At what strain along [010] under uniaxial stress does the minimum direct gap of HfTi3O8 (C222) come to 2.217 eV, within 0.009 eV? The runs below, done with LDA in Quantum ESPRESSO, answer this. Keep in mind that we can run it at -1.2, 0, +1.2 and +2.4 %, and at no other setting.

I started at 0 %, which gave 2.283 eV.

That is too high, and from one run alone it isn't clear which way to go, so the second run was at +1.2 %. It gave 2.345 eV.

A straight line through the last two runs reaches the target at about -1.3 %. The nearest setting available is -1.2 %, which gave 2.220 eV.

This result is close enough to 2.217 eV, so no further runs are needed. The search took three runs in total.